## Exercise: adjusting the biaxial strain in the (001) plane to set the minimum direct gap of InHF2 (P4/mmm)

The task is to find the biaxial strain in the (001) plane at which InHF2 (P4/mmm) has a minimum direct gap of 3.47 eV, within 0.02 eV. The calculations are carried out with HSE06@PBE in GPAW 26.7.0. The geometries come from an earlier relaxation with PBE. Calculations can only be run at the following settings: -1.5, 0, +1.5 and +3 %.

We start at 0 %, which gives 3.73 eV. This is too high. With only one run it is not clear which way to go, so a second run is made at +3 %. It gives 3.46 eV. This is within the tolerance, so the search stops here.